## Screening crystals that contain titanium for a target minimum direct gap

The aim here is to find which of 11 crystals that contain titanium has a minimum direct gap of 3.248 eV within 0.050 eV, calculating the minimum direct gap with LDA+U in SIESTA 5.4.2 for one candidate at a time. The geometries were taken from an earlier relaxation with PBEsol.

For every candidate, the table below gives the mean atomic mass, which was known beforehand.

```
candidate   structure  mean atomic mass (u)
MgTiO3           C2/c                    24
ZrTiO4           R-3m                    34
MgTi2O5          Cmcm                    25
BaSrHfTiO6      F-43m                    55
TiPbSO2          Pmm2                    64
ZrTiO4           P2/c                    34
Sr2ZrTiO6        Pmm2                    41
Sr2ZrTiO6        Amm2                    41
ZrTiPb2O6        P4mm                    65
TiSnPb2O6        Pmm2                    68
Sr2ZrTiO6      P4/mmm                    41
```

Among crystals that contain titanium, a higher mean atomic mass has mostly gone along with a smaller minimum direct gap in earlier results, which served as a guide in this search.

ZrTiO4 (P2/c) is taken first, and its minimum direct gap comes to 3.079 eV. Being too low, the result leads to MgTi2O5, a candidate with a lower mean atomic mass of 25 u. Its calculation gives 3.234 eV. This is the crystal that was sought, and the search ends here.